Calculations at the PBE level with ABINIT 10.8.3 were used to find the biaxial strain in the (0001) plane for which the minimum direct gap of Cd2GeSnO6 (R3) equals 0.59 eV to within 0.01 eV. Only the settings -1, -0.5, 0, +0.5 and +1 % could be sampled in the calculations.

The first calculation, performed at +1 %, yielded 0.51 eV.

The first run was performed at an end of the range of settings and fell short of the target. The remaining candidates therefore lay on one side only, and the calculation was repeated with +0.5 %, giving 0.55 eV.

Linear estimation from the last two runs gives approximately 0.00 %. The calculation was therefore performed at 0 %, the nearest setting available, and gave 0.59 eV.

This result agrees with the target within the tolerance, so that no further runs were required.

The runs described above are summarized below in chronological order.

```
strain (%)  minimum direct gap (eV)
1                              0.51
0.5                            0.55
0                              0.59
```